We calculate the lattice parameter a of Pt9Re (P-6m2) with PET-OMAD-S in UPET 0.3.1 at several values of the pressure until it equals 2.742 Å within 0.002 Å. Runs can be made at 0, 3, 6 and 12 GPa only.

First, at 3 GPa, the result is 2.733 Å. So far the value is too low, and pressure usually shortens the lattice parameters. This points to 0 GPa, giving 2.742 Å. This matches 2.742 Å within the tolerance. The search ends after two runs.